## Lattice parameter c of Nb2MoO8 (Cmm2) as a function of pressure

Goal: find the pressure at which the lattice parameter c of Nb2MoO8 (Cmm2) equals 3.887 Å to within 0.005 Å. Method: PBEsol calculations in VASP. For this question, the set of allowed settings is fixed: 0, 2.5, 5 and 7.5 GPa.

We start at 0 GPa. The result is 3.927 Å. At this point the result is too high. It is known that pressure usually shortens the lattice parameters. Applying this, the next setting is 5 GPa, and the run gives 3.873 Å. The results at 0 GPa and 5 GPa enclose the target. A run at 2.5 GPa, between them, gives 3.898 Å. The search ends without a match. The target of 3.887 Å lies between the results for the neighbouring settings 2.5 GPa and 5 GPa, but neither result is within the tolerance. The closer of the two is 2.5 GPa, with 3.898 Å. A straight line between the two results reaches the target at about 3.6 GPa.